Mean nearest-neighbour distance of Na3LiS4 (P3m1) as a function of biaxial strain in the (0001) plane

We search for the biaxial strain in the (0001) plane that brings the mean nearest-neighbour distance of Na3LiS4 (P3m1) to 2.4762 Å. The tolerance is 0.0020 Å. All runs use PBEsol+D3(BJ) in SIESTA. Runs are possible only at -2, -1, 0, +1 and +2 %.

We start at 0 %. The result is 2.4708 Å. The current value is too low. The next setting follows from physics, because stretching a crystal usually moves its atoms apart. We choose +2 %. It yields 2.4898 Å. A straight line through the last two runs reaches the target at about +0.6 %. The nearest available setting is +1 %. It gives 2.4802 Å. Neither 0 % nor +1 % gives a result within the tolerance. Their results lie on either side of 2.4762 Å. Of the two, +1 % comes closer, with 2.4802 Å. A straight line through both results meets the target at about +0.6 %.